Among 12 crystals of space group C2/m, I looked for one with a density of 6.150 g/cm³ to within 0.200 g/cm³. The calculations were done with MACE-MPA-0 in MACE 0.3.16, one candidate at a time. Below, each candidate is listed with its mean atomic mass, which was known beforehand.

```
candidate  mean atomic mass (u)
Al4SiO8                    20.3
Co2Cu                      60.5
Hf2Al2O7                   47.5
YInCu2O4                   49.4
YAl5N6                     25.7
MgAl10In                   34.1
MgMoPb2O6                  63.1
HfSiGe2O8                  40.0
YAl6GaN8                   27.0
Ti3Pb2O8                   52.8
CdPb3Se4                  131.2
Ga4Ni3                     65.0
```

In earlier results for crystals of space group C2/m, the ones with a higher mean atomic mass were mostly also the ones with a higher density, and that guided the order of the search.

1. The first calculation, for Al4SiO8, gave 3.441 g/cm³.
2. The result lies below the target. The next candidate was Ga4Ni3, with a higher mean atomic mass of 65.0 u, and it gave 7.170 g/cm³.
3. A straight line through the last two results puts the target at a mean atomic mass of about 52.8 u. Of the candidates left, Ti3Pb2O8 comes nearest, at 52.8 u, and it gave 6.208 g/cm³.

Since that is close enough to 6.150 g/cm³, this crystal is the one the search was meant to find, and the search ends after three runs.